This search looks for a crystal with a bulk modulus of 40.74 GPa, within 9.00 GPa, among 12 crystals of three elements. The bulk modulus is calculated with PBEsol in VASP, one candidate at a time.

The following table lists the mean nearest-neighbour distance of each candidate. These values come from earlier calculations.

| candidate | mean nearest-neighbour distance (Å) |
|---|---|
| Cs2PbCl6 (Fm-3m) | 2.795 |
| Ge4Se3S (P4/mmm) | 2.720 |
| LiCu2Si (Heusler) | 2.463 |
| Li3CrS4 (P-43m) | 2.230 |
| Hf2AlCu (P4/mmm) | 2.818 |
| GaBN2 (R3m) | 1.649 |
| Al2AsP (P2_1/m) | 2.368 |
| Zr2Mo3N5 (P-6m2) | 2.186 |
| CsScSe2 (R-3m) | 2.919 |
| BaCd3F8 (Pm-3m) | 2.392 |
| ZrCdO3 (R-3) | 2.085 |
| Nb2AsP (Imm2) | 2.541 |

The choice of candidates is guided by earlier results for crystals of three elements. In these, the bulk modulus is mostly lower when the mean nearest-neighbour distance is larger. The first candidate is Al2AsP. Its bulk modulus comes out as 70.82 GPa. Since the value is too high, the next crystal needs a larger mean nearest-neighbour distance. Nb2AsP has a mean nearest-neighbour distance of 2.541 Å. Its calculated value is 190.59 GPa. The result for Nb2AsP moved away from the target, against the rule of thumb. So the mean nearest-neighbour distance is not all that counts. The search continues. Since the value is too high, the next crystal needs a larger mean nearest-neighbour distance. CsScSe2 has a mean nearest-neighbour distance of 2.919 Å. Its calculated value is 42.47 GPa. The target of 40.74 GPa is met by this crystal. The search stops after three runs.